The question was which of 9 films that contain arsenic has an ionisation energy of 5.5 eV, within 0.1 eV. We calculated the ionisation energy for one candidate at a time with r2SCAN in the unnamed code. Structure relaxation had been done in advance, with PBE.

Earlier calculations had given the band gap for every candidate, as shown in the following table.

```
candidate,crystal structure,film,band gap (eV)
Al2Ga3SbAs4(010),Imm2,6.2 Å,0.21
Ga2AsN(11-20),R3m,3.6 Å,2.27
In5As4N(11-20),R3m,4.2 Å,1.70
AlIn2As2N(100),Imm2,3.8 Å,0.99
AlGa2In2As5(11-20),R3m,4.2 Å,1.94
Ga2InAs3(010),Imm2,12.5 Å,1.00
Al2Ga2SbAs3(11-20),R3m,6.2 Å,0.50
InAs(110),zinc blende,10.9 Å,0.87
AlBAs2(11-20),R3m,13.0 Å,0.49
```

For films that contain arsenic, earlier results indicated that the ionisation energy is mostly higher where the band gap is larger. The choice was guided by this.

The first candidate was InAs(110), and its ionisation energy came out as 5.1 eV.

This was too low, so a crystal with a larger band gap came next: AlGa2In2As5(11-20), whose band gap is 1.94 eV. It gave 5.5 eV.

This crystal met 5.5 eV, which ended the search after two runs.